The target is a band gap of 0.50 eV for TeO3 (Pnma), within 0.01 eV. To find the thickness of a film with (100) faces that gives it, runs with PBE in Quantum ESPRESSO were made. Calculations can only be run at 5.3, 7.9, 10.6 and 13.2 Å.

The search begins at 13.2 Å, which gives 0.40 eV. Because the opening run already used the outermost setting and came out too low, the search could move in one direction only. The next run used 7.9 Å, with the result 0.66 eV. With the target bracketed by 7.9 Å and 13.2 Å, the run at 10.6 Å follows, giving 0.50 eV. With this, the search is complete after three runs.